The task: find, among 10 films with (010) faces, a crystal whose electron affinity is 4.03 eV within 0.10 eV. We run PBEsol in Quantum ESPRESSO, one candidate at a time. Earlier calculations provide the band gap for every candidate, listed in the following table.

```
candidate        crystal structure                    film  band gap (eV)
La3YO6(010)                     Cm                   3.9 Å          2.859
Mg4CdO5(010)                  Immm                   8.7 Å          2.192
AlGaInP3(010)                   Cm                   7.9 Å          1.280
Ga3InN4(010)                    Cm                   8.2 Å          1.145
Al2In2As3P(010)                 Cm                   6.2 Å          0.351
Ga3AlN4(010)                    Cm                   4.7 Å          1.479
Mg4TeSe3(010)                   Cm                  10.8 Å          2.525
YAl2InN4(010)                    –  12 Å, Y at the surface          0.955
ZrTiS4(010)                 P2_1/m                   3.7 Å          1.366
ZnCd3Se3S(010)                  Cm                   6.2 Å          1.884
```

We can use what is known for films with (010) faces. In earlier results, those with a larger band gap mostly had a smaller electron affinity, so that is how we pick.

1. The first candidate is ZrTiS4(010), and its electron affinity comes out as 4.99 eV.
2. Too high. We move to a larger band gap and take ZnCd3Se3S(010), with 1.884 eV, which gives 3.99 eV.

That is close enough to 4.03 eV. This crystal is the answer, and the search took two runs.